Aim: to find the biaxial strain in the (010) plane at which the strain normal to the plane of PbO (Pmn2_1) reaches -0.88 %, within 0.10 %. Method: rev-vdW-DF2 calculations in VASP 6.6.1. Only the settings -1.6, -0.8, +0.8 and +1.6 % are available for the calculations.

Starting at +1.6 %, the calculation yields -1.10 %.

The current result is too low. It is known that a crystal that is stretched in a plane usually gets thinner across it, so the search moves to -0.8 %, where the value is 0.56 %.

The target is bracketed by the runs at -0.8 % and +1.6 %. A run at +0.8 %, inside that range, gives -0.60 %.

The search ends without a match. Settings +0.8 % and +1.6 % are adjacent, and their results bracket the target of -0.88 %, yet both fall outside the tolerance. The closest is +1.6 %, giving -1.10 %. Linear interpolation between them places the target at about +1.25 %.